### GaInSeS (Pm): band gap against strain along [100] under uniaxial stress

Aim: find the strain along [100] under uniaxial stress at which GaInSeS (Pm) has a band gap of 0.603 eV, within 0.008 eV. Method: PBE+D3(BJ), run in GPAW. Calculations are limited to -0.75, 0, +0.75 and +1.5 %.

A first run is made at 0 %. It gives 0.707 eV. That is too high, and one run does not show which way to go. A second run at +1.5 % gives 0.603 eV. The result is within the tolerance. The search is complete after two runs.